At which biaxial strain in the (001) plane does the volume per atom of CuAgAs2S2 (Pmn2_1) come to 22.12 Å³, to within 0.02 Å³? Calculations with MACE-MPA-0 in MACE are used to find out. Runs are limited to -0.5, 0, +0.5 and +1 %.

At +0.5 %, the calculated value is 22.17 Å³.

The current result is too high. Since stretching a crystal usually gives it more volume, the next run uses -0.5 %, on the side this indicates. It gives 22.02 Å³.

A linear estimate from the last two points puts the target near +0.17 %. The run at 0 %, the closest available setting, gives 22.09 Å³.

The search ends without a match. Between the adjacent settings 0 % and +0.5 % the result crosses the target of 22.12 Å³, yet both results lie outside the tolerance. Best result: 22.09 Å³, at 0 %. Estimated setting for 22.12 Å³ by linear interpolation: about +0.19 %.

A complete list of the runs, in order of execution, follows.

<table>
<tr><th>strain (%)</th><th>volume per atom (Å³)</th></tr>
<tr><td>0.5</td><td>22.17</td></tr>
<tr><td>-0.5</td><td>22.02</td></tr>
<tr><td>0</td><td>22.09</td></tr>
</table>